## Biaxial strain in the (001) plane as a means of setting the volume per atom of AlFe2B2 (Cmmm)

This study identifies, by calculation, the biaxial strain in the (001) plane required for the volume per atom of AlFe2B2 (Cmmm) to equal 9.06 Å³ within 0.01 Å³. All runs use PBEsol as implemented in VASP 6.6.1. Runs are available exclusively at 0, +0.8, +1.6 and +2.4 %, and no intermediate settings were examined.

A first run is performed at +2.4 % and gives 9.13 Å³.

The result to date is too high. It is established that stretching a crystal usually gives it more volume, so the search continues with +0.8 %, for which a value of 8.98 Å³ is obtained.

A linear estimate based on the last two runs places the target near +1.65 %. The closest setting available is +1.6 %, which yields 9.06 Å³.

This value meets the target within the tolerance, and no further calculations are required.